At which biaxial strain in the (0001) plane does Pb2SeS (R-3m) have a mean nearest-neighbour distance of 3.031 Å, within 0.002 Å? To be answered by TPSS calculations in VASP 6.6.1. Runs are available only at 0, +1.5, +3 and +4.5 %.

Start at 0 %. Result: 3.017 Å. Value so far is too low. Since stretching a crystal usually moves its atoms apart, the next setting is +3 %, which gives 3.045 Å. From a linear fit to the last two runs, target near +1.5 %. Closest setting +1.5 % gives 3.031 Å. That meets the tolerance. No further runs needed.